## Finding an estimated Vickers hardness match among crystals of space group Cm

Search across 15 crystals of space group Cm. Target estimated Vickers hardness: 7.49 GPa ± 0.60 GPa. Each candidate is run with PET-OMat-S in UPET.

Earlier calculations supply bulk modulus for all candidates, listed below.

```
candidate    bulk modulus (GPa)
Si8GeSn3                  54.33
Ga3In2Sb4As               42.60
Al2GaAsP2                 73.40
Si2Ge7Sn3                 51.91
Si2GeC2                  155.59
AlGa4InN6                160.18
Al5GaAs3P3                72.57
Ga6SbAs5                  54.30
Si9Sn                     78.51
Si5Ge7                    69.77
Si3GeSnC                  82.58
Si5SnC6                  187.66
Ga5InAs2P4                65.57
SiGe5C4                  138.99
Ga5As2P3                  68.19
```

Earlier results for crystals of space group Cm show that a higher bulk modulus mostly comes with a higher estimated Vickers hardness. This guides the choice of candidate.

1. The first crystal calculated is Al5GaAs3P3, with an estimated Vickers hardness of 6.49 GPa.
2. This lies below the target. A crystal with a higher bulk modulus is tried next: Si9Sn, at 78.51 GPa. The result is 7.87 GPa.

The result is close enough to 7.49 GPa, so this crystal is the one. Search finished.